**Search over biaxial strain in the (0001) plane for a target volume per atom of MoTeSe (P-6m2)**

The question addressed was at what biaxial strain in the (0001) plane the volume per atom of MoTeSe (P-6m2) would be 21.8 Å³, with a tolerance of 0.1 Å³. It was answered by a series of r2SCAN+D3(BJ) calculations in the unnamed plane-wave code. The calculations were restricted to -4.5, -3, -1.5 and 0 %, and no other settings were available.

The search began at 0 %, where the result was 22.8 Å³.

The current value was too high, and because stretching a crystal usually gives it more volume, the search turned to the side this implied. At -1.5 % the result was 22.3 Å³.

The last two results, joined by a straight line, pointed to roughly -3.0 %. Since -3 % was the nearest available setting, the run was made there, giving 21.8 Å³.

This value satisfied the tolerance set for the target, and the search finished after three runs in total.